# HfO2 (P2_1/c): matching a target density through the share of Hf replaced by Zr

We searched for the share of Hf replaced by Zr at which HfO2 (P2_1/c) had a density of 10.196 g/cm³, allowing a deviation of 0.200 g/cm³. All runs used r2SCAN in the unnamed code. We restricted ourselves to 0, 25, 50, 75 and 100 %, because no calculations could be carried out at any other setting.

The first run, at 75 %, gave 6.841 g/cm³. We were below the target and did not yet know the direction, so we tested 50 %. The result was 7.916 g/cm³. The last step went the right way but not far enough. We moved further, to 25 %, and got 9.003 g/cm³. Still short of the target, we kept going in the same direction to 0 %. The result was 10.101 g/cm³. That result fell within the tolerance of the target, and we ended the search after four runs.